## Finding the share of N replaced by C that gives TaMoN2 (Pmm2) the volume per atom I want

The question is at which share of N replaced by C the volume per atom of TaMoN2 (Pmm2) reaches 10.498 Å³, within 0.020 Å³, and r2SCAN calculations in the unnamed plane-wave code are used to find it. We can run the calculation at 0, 16.7, 66.7, 83.3 and 100 % and at no other setting.

At 66.7 %, the first result is 10.692 Å³.
The value is above the target. With only one run there is no way to know which direction helps, so a second calculation at 100 % follows and yields 10.907 Å³.
Drawing a straight line through the two most recent points puts the target near 37 %, so the next run is at 16.7 %, the closest setting available, and it yields 10.487 Å³.
That falls within the tolerance, so no further runs are needed.